**Selection of a crystal with a target band gap from crystals that contain lanthanum**

Which of 10 crystals that contain lanthanum has a band gap of 1.3 eV, within 0.2 eV? The candidates are calculated one by one with r2SCAN in VASP. The calculations were performed on structures relaxed beforehand with PBE.

The table below lists the candidates together with their mean atomic masses, which are already known.

| candidate | structure | mean atomic mass (u) |
|---|---|---|
| LaCrO3 | cubic perovskite | 48 |
| La2LuScO6 | P3m1 | 59 |
| La2WO6 | I-42m | 62 |
| LaIrGe3 | I4mm | 110 |
| KLaHf2O6 | Fm-3m | 63 |
| LaTiSbO6 | P312 | 45 |
| LaAl2BiO6 | I-42m | 50 |
| LaFe3Sn2 | P6/mmm | 91 |
| LaLu2SbO6 | R32 | 71 |
| LaAgSO | P3m1 | 74 |

The choice is guided by earlier results for crystals that contain lanthanum, in which those with a higher mean atomic mass mostly have a smaller band gap.

The first crystal calculated is LaIrGe3, with the result 0.0 eV. This is too low, so a crystal with a lower mean atomic mass is taken next: LaFe3Sn2, whose mean atomic mass is 91 u. It gives 0.0 eV. As the value falls short of the target, the next candidate is chosen with a lower mean atomic mass. This is LaAgSO (74 u), which yields 0.3 eV. Since the value is too low, a candidate with a lower mean atomic mass follows, namely La2WO6 with 62 u. The calculation gives 4.4 eV. A straight line through the last two results puts the target at a mean atomic mass of about 71 u. LaLu2SbO6 comes nearest among those left, at 71 u. It gives 1.2 eV. The result matches the target of 1.3 eV, so this is the crystal that was looked for.